# Screening crystals that contain oxygen for a chosen volume per atom

Here is a search problem. Which of these 15 crystals that contain oxygen has a volume per atom of 12.078 Å³ to within 0.200 Å³? We answer it with the unnamed code at the HSE06+D3(BJ) level, one candidate after another. To guide the choice, we use the mean atomic mass, which is known for all candidates:

```
candidate  structure  mean atomic mass (u)
CuO           P3_221                    40
V2O5          P2_1/m                    26
NiO2          P6_3mc                    30
H10C15O2         P-1                     8
ZnO        rock salt                    41
H4C4NO          C2/c                     8
NbSO              Pm                    47
AlGaO3        Cmc2_1                    29
H3C8NOF2      P2_1/c                    11
NbO2              Cm                    42
TeO2            Aea2                    53
TaO2       CdI2 type                    71
GaInO3        Cmc2_1                    47
V2O5             P-1                    26
H3C4O         P2_1/c                     8
```

This trend holds for crystals that contain oxygen in earlier results: a higher mean atomic mass mostly comes with a larger volume per atom. It helps us decide which candidate to try.

We start with H3C8NOF2, which gives 10.460 Å³. Since the result is too low, V2O5 (P2_1/m) comes next. Its mean atomic mass of 26 u is higher. The calculation gives 11.127 Å³. Being below the target, the result points to a higher mean atomic mass. For CuO (mean atomic mass 40 u), the calculation gave 9.213 Å³. So CuO did not behave as the rule of thumb predicts. The mean atomic mass does not tell the whole story, but we continue the search. Since the result is too low, TaO2 comes next. Its mean atomic mass of 71 u is higher. The calculation gives 12.057 Å³. That matches the target of 12.078 Å³, so the search ends with this crystal.